Tuning Sr2HfRuO6 (I4/m) to a wanted strain normal to the plane by varying the biaxial strain in the (100) plane

At what biaxial strain in the (100) plane does Sr2HfRuO6 (I4/m) reach a strain normal to the plane of -0.7 %, to within 0.2 %? Calculations with PBE in VASP can settle this. You can't pick an arbitrary value here. Runs are possible only at -2, -1, +1 and +2 %.

I started at +2 %, which gives -1.6 %. At this point the result is too low. The physics helps here: a crystal that is stretched in a plane usually gets thinner across it. So -1 % is the sensible next step, and it returns 0.9 %. Fitting a straight line to the last two runs suggests +0.9 %. The closest setting on offer is +1 %, and the result is -0.8 %. That is within the tolerance, so the search stops here.